Target: an extinction coefficient at 589 nm of 0.21 for Ba3In2O6 (I4/mmm), give or take 0.01. The setting to find is the biaxial strain in the (001) plane. Calculations are done with PBEsol in VASP. The available settings are -2.4, -1.6, -0.8 and 0 %. There are no runs at any other setting.

The first calculation, at 0 %, yields 0.18.

We started at one end of the settings and landed too low. So the search continues on the only side left, with -1.6 %, giving 0.28.

Draw a straight line through the last two points: it hits the target near -0.48 %. We take -0.8 %, the closest setting, and get 0.21.

That is close enough to 0.21, within the tolerance, so the search ends after three runs.